## Finding a target minimum direct gap for YScInN3 (P3m1) by varying the shear strain between [11-20] and [1-100]

Here we search for the shear strain between [11-20] and [1-100] that gives YScInN3 (P3m1) a minimum direct gap of 2.388 eV, with a tolerance of 0.010 eV, by running r2SCAN calculations in VASP. Runs are available at 0, +1.5, +3 and +4.5 % and at no other settings.

We start at 0 % and get 2.410 eV.

The value from the first run, made at the end of the range, is too high. The remaining settings all lie on one side, so +3 % comes next. It yields 2.291 eV.

One result at 0 % is on one side of the target and one at +3 % on the other, so we try +1.5 % in between and get 2.386 eV.

With 2.386 eV at +1.5 %, the target is met, and the search is done after three runs.

An interpolation between the runs puts the exact target of 2.388 eV at about +1.38 %.